We look for the shear strain between [11-20] and [1-100] at which the mean nearest-neighbour distance of K2PtC2 (P-3m1) reaches 2.0871 Å, within 0.0009 Å, and answer this with PET-MAD-S 1.6 calculations in UPET 0.3.1. At present the workflow accepts just the settings 0, +1.8, +3.6 and +5.4 %.

The first run, at 0 %, gives 2.0975 Å. At the outermost setting the first run gives a value that is too high. The remaining candidates all lie on one side, and the next run, with +3.6 %, gives 2.0890 Å. We move in the right direction but fall short, so the next run is at +5.4 %, further on. It yields 2.0847 Å. The target of 2.0871 Å lies between the results for +3.6 % and +5.4 %, two neighbouring settings, but neither result falls within the tolerance. The closest is +3.6 %, with 2.0890 Å. A straight line between the two results reaches the target at about +4.4 %.